Screening crystals of space group P4/mmm for a target elastic constant C44

The aim here is to find which of 10 crystals of space group P4/mmm has an elastic constant C44 of 53.94 GPa within 1.00 GPa, calculating the elastic constant C44 with SevenNet-l3i5 in SevenNet for one candidate at a time. The table below lists the mean nearest-neighbour distance of each candidate, as known from earlier calculations.

| candidate | mean nearest-neighbour distance (Å) |
|---|---|
| ZrGe2SnO6 | 2.20 |
| CsKSn2Br6 | 3.16 |
| Ba3TaPb2O9 | 2.28 |
| TaIn6Mo | 2.94 |
| Y2ZnPt | 3.06 |
| Mn2ZnCdO4 | 2.27 |
| SrCaSn2O6 | 2.21 |
| Fe3Pt2 | 2.61 |
| LiCuI2 | 2.91 |
| Al5Cu3Ru2 | 2.55 |

The choice of candidates was guided by a trend seen earlier for crystals of space group P4/mmm: where the mean nearest-neighbour distance is larger, the elastic constant C44 is mostly lower.

For SrCaSn2O6, the first candidate, the calculated elastic constant C44 is 68.67 GPa.

To bring the value down, the search moves to a larger mean nearest-neighbour distance and takes Al5Cu3Ru2 (2.55 Å), which gives 48.53 GPa.

As the result falls short of the target, Ba3TaPb2O9, with a smaller mean nearest-neighbour distance of 2.28 Å, is calculated next and gives 52.63 GPa.

To raise the value, the search moves to a smaller mean nearest-neighbour distance and takes Mn2ZnCdO4 (2.27 Å), which gives 53.26 GPa.

That matches 53.94 GPa within the tolerance, so this crystal is the one being looked for.